Finding the strain along [001] under uniaxial stress that gives NbH2 (fluorite) a target basal-plane phonon-limited resistivity at 300 K

This search asks which strain along [001] under uniaxial stress gives NbH2 (fluorite) a basal-plane phonon-limited resistivity at 300 K of 12.7 μΩ cm, within 0.1 μΩ cm. The calculations are done with PBEsol in the unnamed plane-wave code. Runs can be done at -2.4, -1.2, +1.2 and +2.4 %, but not at any setting in between or beyond.

The search begins at -1.2 %, with a result of 11.0 μΩ cm.

Since the result is too low and the direction is not yet known, we make a second run at +1.2 %. The result is 11.9 μΩ cm.

A straight line through the last two runs reaches the target at about +3.3 %. The nearest available setting is +2.4 %, which gives 12.7 μΩ cm.

That meets the target of 12.7 μΩ cm. The search is complete after three runs.